Target: a mean nearest-neighbour distance of 2.22 Å, within 0.03 Å. Candidates: 16 crystals of three elements. Each is calculated in turn with PET-OMat-S+D3(BJ) in UPET.

Candidates with their known mean atomic mass:

```
candidate          mean atomic mass (u)
Al2Ga3N5 (Cm)                        33
AlInBi2 (P-4m2)                     140
GaIn2N3 (P3m1)                       57
CdZnS2 (P-4m2)                       60
GeSn5C4 (I-4)                        71
Si3GeO8 (Immm)                       24
GaInN2 (R-3m)                        53
W4Se5S3 (P3m1)                      102
SnSeS (P2_1/m)                       77
Zn2As2O7 (C2/m)                      36
Li4BrCl3 (C2/m)                      27
ZrSnO4 (P-3m1)                       46
WMoS4 (Pmmn)                         68
ScGaO3 (P6_3/mmc)                    33
MgZn3O4 (Cc)                         36
In8Se5S3 (P3m1)                      88
```

Earlier results for crystals of three elements show that those with a higher mean atomic mass mostly have a larger mean nearest-neighbour distance. This guides the choice of candidate.

The search starts with ZrSnO4, which gives 2.12 Å. The result falls short of the target, so a crystal with a higher mean atomic mass follows. GaIn2N3, with 57 u, gives 2.06 Å. The result of GaIn2N3 is further from the target, not closer. So more than the mean atomic mass is at work. The search goes on. Since the value is too low, GeSn5C4 is tried next for its higher mean atomic mass of 71 u. It gives 2.24 Å. The result lies within the tolerance, so this is the crystal being sought.